At what pressure does the basal-plane lattice thermal conductivity at 300 K of InSe (R3m) reach 9.2 W/(m K), within 0.2 W/(m K)? Calculations with r2SCAN+D3(BJ) in VASP were used to find out. Calculations are available only at the following settings: 0, 2, 4 and 6 GPa.

A first calculation at 0 GPa yields 12.4 W/(m K).

The first run sat at one end of the available settings and its value came out too high. That leaves only the settings on one side, so the next run uses 4 GPa, which gives 9.2 W/(m K). This is within the tolerance of the target, so the search stops here after two runs.